Finding the number of layers that gives GaSe (R3m) the band gap we want

Our task is to find the number of layers at which GaSe (R3m) has a band gap of 1.775 eV, within 0.050 eV. We shall do this by running HSE06@PBE calculations in GPAW 26.7.0. Before these calculations, the crystal structures were relaxed with a different method, PBE+D3(BJ). You cannot pick any setting you like, though. A run can be carried out at 1, 2, 3 and 4 layers only.

A first run at 1 layer returns 2.838 eV. Our first run sat at one end of the range of settings, and the value it gave was too high. The only way forward is towards the other end, so we try 2 layers next and obtain 2.204 eV. We moved in the right direction, but not by enough. The next run is further on, at 3 layers, and gives 1.921 eV. Since the last step did not go far enough, we carry on in the same direction to 4 layers and obtain 1.773 eV. That is close enough to the target of 1.775 eV, and we can stop.

The table below lists every run described above, in the order in which they were carried out.

```
layers  band gap (eV)
1               2.838
2               2.204
3               1.921
4               1.773
```